Among 9 crystals of space group P4/mmm that contain chlorine, we seek a mean nearest-neighbour distance of 2.982 Å, allowing a deviation of 0.020 Å. Calculations with PBE in VASP proceed one candidate at a time. The following table lists the mean atomic mass of each candidate, which is known beforehand.

| candidate | mean atomic mass (u) |
|---|---|
| Na2ICl | 52.1 |
| CsRbCl2 | 72.3 |
| CsSnBrCl2 | 80.5 |
| Cs2LiLaCl6 | 62.4 |
| CsCaBrCl2 | 64.8 |
| CsSnI2Cl | 108.2 |
| K5NCl2 | 35.0 |
| Zn2SnPCl3 | 55.3 |
| Li6S2ICl | 26.8 |

Within crystals of space group P4/mmm that contain chlorine, a crystal with a higher mean atomic mass mostly also has a larger mean nearest-neighbour distance, according to earlier results. The choice of the next candidate rests on this. We take Cs2LiLaCl6 first and obtain a mean nearest-neighbour distance of 2.921 Å. This result is too low, so we turn to a crystal with a higher mean atomic mass: CsCaBrCl2, whose mean atomic mass is 64.8 u. It gives 2.990 Å. This crystal matches the target 2.982 Å and ends the search after two runs.